Finding the biaxial strain in the (0001) plane that gives NaTiBrN (R3m) the mean nearest-neighbour distance we want

Our task is to find the biaxial strain in the (0001) plane at which NaTiBrN (R3m) has a mean nearest-neighbour distance of 2.3964 Å, within 0.0040 Å. We shall do this by running MACE-MPA-0 calculations in MACE 0.3.16. Only the following settings are available for the runs: -1.5, 0, +1.5 and +3 %.

The first run, at 0 %, gives 2.3883 Å. So far the value is too low. Since stretching a crystal usually moves its atoms apart, the next setting to try is +3 %, which gives 2.4283 Å. The results at 0 % and +3 % lie on either side of the target, so we choose +1.5 %, between them, and get 2.4076 Å. The settings 0 % and +1.5 % are neighbours, and the target of 2.3964 Å lies between their results, but neither result is within the tolerance. The closest is 0 %, with 2.3883 Å. A straight line between the two results would reach the target at about +0.6 %.